The aim here is to find the isotropic strain at which BP (zinc blende) has a pressure of 18 GPa, give or take 1 GPa, using calculations with r2SCAN in the unnamed code. Only certain settings are open to the calculations here, namely -3, -2.5, -2, -1 and -0.5 %.

We begin at -0.5 %, which yields 3 GPa.

At this point the value is too low. It is well established that compressing the lattice raises the pressure, so -2 % is the sensible next step. It gives 12 GPa.

A straight line through the last two runs reaches the target at about -3.00 %. The nearest available setting is -3 %, which gives 18 GPa.

That lies within the tolerance, and no further runs are needed.